Which of 9 films with (10-10) faces that contain nickel has a work function of 3.96 eV, within 0.05 eV? This is answered by calculating the work function of one candidate at a time, with PBEsol in VASP.

For each candidate, the mean nearest-neighbour distance is already known from previous calculations. These values are listed below.

| candidate | crystal structure | film | mean nearest-neighbour distance (Å) |
|---|---|---|---|
| LaZnNi(10-10) | P-62m | 18.5 Å | 2.676 |
| ZrAlNi(10-10) | P-62m | 5.9 Å | 2.513 |
| ZnNiGeSn(10-10) | – | 7 Å, Ge at the surface | 2.448 |
| Ni2P(10-10) | P-62m | 10.1 Å | 2.202 |
| InNi(10-10) | P6/mmm | 12.0 Å | 2.559 |
| HfAlNi(10-10) | P-62m | 17.7 Å | 2.521 |
| NiAg(10-10) | R-3m | 5.4 Å | 2.481 |
| NiPdSi(10-10) | P-62m | 10.6 Å | 2.329 |
| NiCu(10-10) | R-3m | 5.7 Å | 2.409 |

Within films with (10-10) faces that contain nickel, previous results show an opposite trend between the two properties: as the mean nearest-neighbour distance increases, the work function mostly decreases. The next candidate is chosen with this in mind.

1. The search starts with Ni2P(10-10), whose work function turns out to be 5.05 eV.
2. To bring the result down, the search picks a crystal with a larger mean nearest-neighbour distance: NiCu(10-10) (2.409 Å). It gives 4.85 eV.
3. The last result is too high, so a crystal with a larger mean nearest-neighbour distance is next: HfAlNi(10-10), whose mean nearest-neighbour distance is 2.521 Å. It gives 3.97 eV.

It matches the target of 3.96 eV, so the search ends here.